Question: at which share of In replaced by Ga does the Poisson's ratio of In2AsP (Pmn2_1) reach 0.2758, within 0.0030? Calculations with r2SCAN in the unnamed plane-wave code are used to answer it. The settings at which a run can be performed are 0, 25, 50, 75 and 100 %, and no intermediate values are available.

Run 1 is made at 0 %. Result: 0.2874. The first run used the outermost setting and gave a value that is too high. Only settings on one side remain, so the next run uses 25 %. It gives 0.2763. With this result inside the tolerance of the target, the search is complete.